**Search over biaxial strain in the (111) plane for a target volume per atom of AlN (zinc blende)**

The question is which biaxial strain in the (111) plane brings the volume per atom of AlN (zinc blende) to 10.76 Å³ within 0.03 Å³. It is answered by runs with r2SCAN in the unnamed code. Runs are possible only at -2, -1, 0, +1 and +2 %.

At +1 %, the first calculation gives 10.60 Å³. So far the value is too low. It is known that stretching a crystal usually gives it more volume. This points to +2 % as the next setting. The result is 10.78 Å³. This meets the target of 10.76 Å³. The search took two runs. Interpolated between the runs, the setting for exactly 10.76 Å³ is about +1.89 %.